### Finding the biaxial strain in the (100) plane that gives Sc3In2N5 (Immm) the wanted minimum direct gap

The minimum direct gap of Sc3In2N5 (Immm) should come to 2.232 eV, within 0.020 eV. I searched for the biaxial strain in the (100) plane that does this, using HSEsol in the unnamed code. The structures were relaxed with r2SCAN before these calculations. The calculations can only be done at -1.5, 0, +1.5 and +3 %, so those are the values to pick from.

I started at 0 %. That gave 2.104 eV. That is too low. One run doesn't tell which way to go, so I ran a second one at -1.5 %. It gave 2.235 eV. This lies within the tolerance of the target. The search took two runs. Between the runs, an interpolation puts exactly 2.232 eV near -1.47 %.